A crystal with an elastic constant C11 of 24.89 GPa, to within 3.00 GPa, is to be found among 14 crystals that contain iodine. Each candidate is calculated in turn with PET-OMat-S in UPET. The formation energy of each candidate, known from earlier calculations, is listed in the following table.

| candidate | structure | formation energy (eV/atom) |
|---|---|---|
| CoNiPI | P3m1 | 0.01 |
| Na3I2Br | P-6m2 | -1.44 |
| CuAuI2 | P3m1 | -0.13 |
| CsTlICl | P4mm | -1.44 |
| Y3Si2I | P-3m1 | -0.85 |
| Cs2GePbI6 | P4/mmm | -1.03 |
| Ca2SbI | P3m1 | -1.27 |
| La2Co2I | P-6m2 | -0.66 |
| NiAgAsI | R3m | 0.02 |
| BaNa2IN | P4/mmm | -0.58 |
| Na3CrI6 | P-31c | -1.02 |
| CuAuI2 | R3m | -0.13 |
| Ca2SnPI3 | P4/mmm | -1.06 |
| Cs2MnCoI6 | P-3m1 | -0.90 |

The choice was guided by earlier results for crystals that contain iodine, in which the elastic constant C11 is mostly higher where the formation energy is higher.

For the first candidate, La2Co2I, a value of 93.83 GPa is found. With the result too high, Na3I2Br is taken next, as its formation energy of -1.44 eV/atom is lower. It gives 26.61 GPa. Na3I2Br meets the target with 26.61 GPa, after two runs.